## Search for the strain along [110] under uniaxial stress at which AlSb (zinc blende) reaches a target transverse strain

Runs with BLYP in VASP 6.6.1 determine at which strain along [110] under uniaxial stress the transverse strain of AlSb (zinc blende) comes to -0.232 %, within 0.040 %. Calculations can be run at -1.5, -0.75, +0.75 and +1.5 % only.

Starting at -1.5 % gives 0.446 %. So far the result is too high, and because a crystal that is stretched in one direction usually shrinks across it, the search moves to +0.75 %: -0.214 %. The result is within the tolerance, and the search stops.